Pressure required for a target lattice parameter a in MgSn3O4 (P4mm)

The question considered is which pressure brings the lattice parameter a of MgSn3O4 (P4mm) to 3.869 Å, with a tolerance of 0.003 Å. It is answered by PBE+D3(BJ) calculations in VASP. The search is restricted to the computed settings, namely 0, 2, 4, 6 and 8 GPa.

The search begins at 8 GPa, where the result is 3.813 Å. As pressure usually shortens the lattice parameters, and the value obtained so far was too low, the search continued with 6 GPa. The result was 3.825 Å. On a straight line through the last two results, the target lies at approximately −1.3 GPa. At 0 GPa, the closest available setting, the value is 3.870 Å. With this result the target of 3.869 Å is met within the tolerance, and the search ends.

The following table gives all runs described above, in the order in which they were made.

| pressure (GPa) | a (Å) |
|---|---|
| 8 | 3.813 |
| 6 | 3.825 |
| 0 | 3.870 |